For Si4Ge3Sn3 (Imm2), which biaxial strain in the (100) plane gives a volume per atom of 26.224 Å³, within 0.040 Å³? Each run is a GFN1-xTB calculation in tblite. Only the following settings are available: 0, +1.2, +2.4 and +3.6 %.

Start at 0 %. Result: 25.545 Å³.

Because stretching a crystal usually gives it more volume and the current value is too low, the next setting to try is +1.2 %. This yields 25.899 Å³.

The last two runs define a straight line. It hits the target near +2.3 %. The run at +2.4 %, the nearest setting, gives 26.207 Å³.

The target was 26.224 Å³. This result is within the tolerance, so the search ends.